# Finding the strain along [100] under uniaxial stress that gives FeNi2Pt (Pmma) the wanted density

The question is at which strain along [100] under uniaxial stress the density of FeNi2Pt (Pmma) reaches 12.669 g/cm³, within 0.010 g/cm³. We answer it with PBEsol calculations in VASP 6.6.1. We can only run the calculation at a fixed set of settings, namely -2.4, -1.2, 0, +1.2 and +2.4 %.

We start at 0 % and get 12.782 g/cm³. The value so far is too high. We know that stretching a crystal usually lowers its density, so the next setting should lie on the side that corrects this. That points to +1.2 %, which gives 12.724 g/cm³. A straight line through the last two results hits the target at roughly +2.3 %. The nearest setting to that is +2.4 %, which gives 12.672 g/cm³. That is within the tolerance, so the search ends here, after three runs.

Putting it all together, this table shows each run in the sequence we did them.

| strain (%) | density (g/cm³) |
|---|---|
| 0 | 12.782 |
| 1.2 | 12.724 |
| 2.4 | 12.672 |